The search covers 9 crystals that contain tellurium, looking for a band gap of 2.519 eV with a tolerance of 0.050 eV. Each candidate is calculated separately with TASK in GPAW 26.7.0. All structures were first relaxed with HSE06 and then used for these calculations.

The mean atomic mass of each candidate is already known and listed below.

```
candidate	mean atomic mass (u)
CdTe (wurtzite)	120.00
ZnTe (P6_3mc)	96.49
MgTe (wurtzite)	75.95
SnPbTeSe (Pm)	133.12
PbTe (rock salt)	167.40
Ga2Te5 (I4/m)	111.06
AlAgTeSe (I2_12_12_1)	85.36
Zn2AlCuTe4 (Aem2)	91.46
AlGaTeS2 (Cc)	57.69
```

The choice is guided by earlier results for crystals that contain tellurium: in these, a higher mean atomic mass mostly comes with a smaller band gap. For MgTe, the first candidate, the result is 4.868 eV. Since the result exceeds the target, the next choice is PbTe, whose mean atomic mass of 167.40 u is higher. It yields 1.673 eV. Following a straight line through the two latest results, the target lies at a mean atomic mass near 143.19 u, so SnPbTeSe (133.12 u), the nearest remaining candidate, is tried and gives 0.980 eV. Against the rule of thumb, the value for SnPbTeSe is further from the target than before. The mean atomic mass is therefore not all that counts, and further candidates follow. With the result below the target, the search moves to a lower mean atomic mass and takes AlAgTeSe (85.36 u), which gives 2.519 eV. This is the crystal that matches 2.519 eV, found after four runs.